Let's find the pressure at which the band gap of BeSe (zinc blende) hits 2.57 eV, within 0.01 eV. We use Elk with PW91 for each run. Before any of this, the structures had already been relaxed with PBEsol. The list of possible settings is short: 0, 3, 6 and 12 GPa. Nothing outside that list can be run.

A first run at 0 GPa gives 2.64 eV.

Starting at the edge of the available settings gave a value above what we want. Nothing lies past that edge, so the search can only continue inward, with 6 GPa. That run gives 2.50 eV.

A straight line through the two most recent points crosses the target at about 3.0 GPa. Running at the nearest setting, 3 GPa, gives 2.57 eV.

That is within the tolerance of the target, so the search ends here.